The task was to find, by calculation with PBE in GPAW, the biaxial strain in its plane at which W2Se3S (single layer) has a band gap of 1.272 eV within 0.040 eV. Keep in mind that we can run it at 0, +1.2, +2.4 and +4.8 %, and at no other setting.

I started at 0 %, which gave 1.598 eV.

Next comes +1.2 %, with a result of 1.468 eV. The reason for this choice is that the first run, at an end of the available settings, gave a value that was too high, which leaves only one side open.

The linear estimate from the two latest runs is about +3.0 %. At +2.4 %, the nearest setting available, the result was 1.273 eV.

This result is close enough to 1.272 eV, so no further runs are needed. The search took three runs in total.

Here are all the runs described above, in the order I made them.

| strain (%) | band gap (eV) |
|---|---|
| 0 | 1.598 |
| 1.2 | 1.468 |
| 2.4 | 1.273 |